The search asks which of 8 crystals of space group C2/c has a minimum direct gap of 3.83 eV, within 0.10 eV. The minimum direct gap is calculated with PBEsol in GPAW 26.7.0, one candidate at a time. Values of the volume per atom for all candidates, taken from earlier calculations, appear in the following table.

```
candidate  volume per atom (Å³)
KFeSe2                     25.7
Li7TaAs4                   18.4
MgZnSi2O6                  11.0
Li7NbAs4                   18.4
LaNbO4                     13.6
PdAs2                      19.3
KFeS2                      22.9
Li7VAs4                    17.7
```

The choice of candidates followed a trend seen in earlier results for crystals of space group C2/c, where a larger volume per atom mostly comes with a smaller minimum direct gap.

For MgZnSi2O6, the first crystal tried, the result is 4.10 eV. To bring the value down, the search turns to LaNbO4, which has a larger volume per atom of 13.6 Å³. Its result is 3.77 eV. With this the search ended, since this crystal meets the target of 3.83 eV, after two runs in total.